Aim: find the biaxial strain in the (0001) plane at which MgZn4O5 (R3m) has a volume per atom of 11.923 Å³, within 0.030 Å³. The runs use PBEsol in SIESTA. For reference, the available settings are -1.5, 0, +1.5 and +3 %, and no others.

The first run, at 0 %, gives 11.813 Å³.

Because stretching a crystal usually gives it more volume, and the current value is too low, +3 % is the setting to try next. It gives 12.170 Å³.

Drawing a straight line through the last two points puts the target near +0.9 %. We run the nearest available setting, +1.5 %, and get 11.986 Å³.

Closing this one unmatched. +1.5 % is the closest result (11.986 Å³), but like its neighbour it sits outside the tolerance. Since 11.923 Å³ lies between the results for 0 % and +1.5 %, a straight-line estimate puts it at about +1.0 %.